This search looks for the share of Ba replaced by Sr at which the density of BaAg2As2 (I4/mmm) comes to 6.96 g/cm³, within 0.02 g/cm³, using PBE in the unnamed code. We can run calculations only at 0, 25, 50, 75 and 100 %.

Starting at 75 %, the calculation gives 6.71 g/cm³. The value lies below the target. A single run gives no direction, so we try 100 % next and obtain 6.63 g/cm³. The direction of the last step is wrong. A run on the other side, at 50 %, yields 6.79 g/cm³. Since the last step did not go far enough, the next run lies beyond it, at 25 %, and gives 6.86 g/cm³. The last step moved in the right direction but not far enough, so the next run goes further, to 0 %. It gives 6.97 g/cm³. That is within the tolerance, which ends the search after five runs.